The question is at which biaxial strain in the (0001) plane the maximum zone-centre phonon frequency without LO shift of ScInN2 (R-3m) reaches 543.95 cm⁻¹, to within 3.00 cm⁻¹. Calculations with UPET at the PET-OMAD-S level are used to answer it. Calculations are, however, available only at -2.4, -1.2, 0, +1.2 and +2.4 %, so the answer must be drawn from these settings alone.

At 0 %, the calculation yields 569.34 cm⁻¹. The result lies above the target, but one run cannot indicate the direction to move. A second run at +1.2 % gives 556.23 cm⁻¹. A linear estimate from the last two points places the target near +2.3 %, so the next run is at +2.4 %, the closest setting available. It gives 544.77 cm⁻¹. The target of 543.95 cm⁻¹ is thereby met to within the tolerance, and the search stops here.